Our aim is to find the pressure at which ScAlN2 (R3m) has a density of 3.490 g/cm³, within 0.010 g/cm³. To this end we carry out a series of r2SCAN calculations in GPAW. We should keep in mind that runs are possible only at 0, 4, 8 and 16 GPa.

The first run, at 4 GPa, gives 3.416 g/cm³. So far the result is too low. Physics tells us that pressure raises the density, and following that hint we move to 16 GPa, where the value comes out at 3.621 g/cm³. If we draw a straight line through the last two results, it meets the target at roughly 8.3 GPa. We therefore run at 8 GPa, the closest setting available, and obtain 3.488 g/cm³. That falls within the tolerance, so no further runs are needed, and the search is complete after three runs.

The following table brings together the runs from the preceding discussion, arranged in the order in which they were done.

| pressure (GPa) | density (g/cm³) |
|---|---|
| 4 | 3.416 |
| 16 | 3.621 |
| 8 | 3.488 |